### Screening crystals that contain silicon for a given minimum direct gap

The aim is to find, among 10 crystals that contain silicon, one with a minimum direct gap of 2.35 eV, within 0.20 eV. Candidates are calculated one after the other with HSE06@PBE in GPAW. The geometries had been relaxed with PBEsol before the present calculations. For each candidate, the mean atomic mass is known in advance. The table lists it.

| candidate | mean atomic mass (u) |
|---|---|
| SiO2 (C222_1) | 20.0 |
| Hf2SiGe3N8 (Cm) | 51.1 |
| HfSiGe2O8 (C2) | 40.0 |
| SiCO4 (P2) | 17.3 |
| Al2SiO5 (P-1) | 20.3 |
| Si3SnO8 (Cmmm) | 27.6 |
| Zn2SiGeN4 (P2_1) | 35.9 |
| Mg2SiO4 (Pnma) | 20.1 |
| ZrSi3O8 (C2) | 25.3 |
| HfSiGe4N8 (C2/m) | 43.5 |

The search is guided by earlier results for crystals that contain silicon, in which a higher mean atomic mass mostly came with a smaller minimum direct gap. The first candidate is Mg2SiO4. Its minimum direct gap comes out as 6.63 eV. This is too high, so the next candidate has a higher mean atomic mass: HfSiGe4N8, with 43.5 u. It gives 2.24 eV. This matches 2.35 eV within the tolerance. The search ends here.